### Finding the biaxial strain in the (0001) plane that gives Na3I2Br (P-3m1) a target mean nearest-neighbour distance

The task is to find the biaxial strain in the (0001) plane that gives Na3I2Br (P-3m1) a mean nearest-neighbour distance of 3.126 Å, to within 0.002 Å. The runs use PBEsol in GPAW. Calculations are available only at the following settings: 0, +1, +2 and +3 %.

At 0 %, the result is 3.101 Å.
So far the result is too low. It is known that stretching a crystal usually moves its atoms apart. The search therefore continues with +1 % and obtains 3.113 Å.
A straight line through the last two runs reaches the target at about +2.1 %. The nearest available setting is +2 %, which gives 3.125 Å.
Here the result meets the tolerance, and the search ends.